The question was at which pressure the volume per atom of LiNbO3 (R-3c) comes to 11.050 Å³, within 0.020 Å³. I answered it by calculations with PET-OMat-S in UPET 0.3.1. The calculations can only be carried out at 0, 1.5, 3, 4.5 and 6 GPa, so the answer is limited to these settings.

The starting point was 6 GPa, where the result was 10.644 Å³.

It is known that pressure lowers the volume per atom. As the value was too low, the next run used 3 GPa, and the result was 10.840 Å³.

A linear estimate from the last two runs places the target at about -0.2 GPa. I ran the nearest available setting, 0 GPa, and obtained 11.061 Å³.

As this is within the tolerance, no further runs were needed. The search took three runs in total.